We want the share of Zr replaced by Ta at which the lattice parameter a of ZrC (rock salt) comes to 4.5956 Å, give or take 0.0100 Å, and we are finding it with PET-OMAD-S in UPET. Only 0, 25, 50, 75 and 100 % are open to us as settings for the runs.

Starting from 100 %, we get 4.4400 Å. A value that is too low from the very end of the range narrows things down to one side. Our next run therefore used 50 %, and it returned 4.5409 Å.

The linear estimate from the two most recent runs is about 23 %, so we went to the nearest available setting, 25 %. That gives 4.6002 Å. We are now within the tolerance of the target, so no further runs are needed. In total the search took three runs.